At which biaxial strain in the (0001) plane does InN (wurtzite) have an elastic constant C33 of 143 GPa? A deviation of up to 4 GPa is accepted. The search uses PBEsol calculations run in Quantum ESPRESSO 7.5. Only the settings 0, +1.5, +3 and +4.5 % are available for runs.

The first run is made at 0 %. It gives 223 GPa. Step one took the extreme setting. The value came out too high. This leaves settings on a single side. +3 % is chosen next. The result is 171 GPa.

A straight line through the last two runs reaches the target at about +4.6 %. The nearest available setting is +4.5 %. It gives 143 GPa. The tolerance is met. The search concludes with three runs in total.